Among 11 crystals that contain yttrium, which one reaches a linear thermal expansion coefficient at 300 K of 9.21 ×10⁻⁶/K within 0.40 ×10⁻⁶/K? PET-OMAD-S calculations in UPET test one candidate at a time.

The following table lists the Debye temperature for every candidate, taken from earlier calculations.

```
candidate     structure  elastic Debye temperature (K)
YRu2Ge2          I4/mmm                            334
K3La2YTe6          C2/m                            163
YMg2B6             R-3m                            890
YScIn2N4           R-3m                            512
Y3AlC             Pm-3m                            448
YSc3S4            Pm-3m                            453
Y2HfB6             R-3m                            722
YPd3         Cu3Au type                            310
KYO2               R-3m                            462
YZn5             P6/mmm                            347
YNiSb      half-Heusler                            341
```

For crystals that contain yttrium, earlier results link a higher Debye temperature to a smaller linear thermal expansion coefficient at 300 K in most cases. The choice of the next candidate follows this trend. The search starts with KYO2, which gives 14.41 ×10⁻⁶/K. The result is too high. A crystal with a higher Debye temperature follows, Y2HfB6 at 722 K, and gives 6.99 ×10⁻⁶/K. The result is too low. A crystal with a lower Debye temperature follows, YScIn2N4 at 512 K, and gives 9.35 ×10⁻⁶/K. This is the crystal that was looked for, and the search stops here.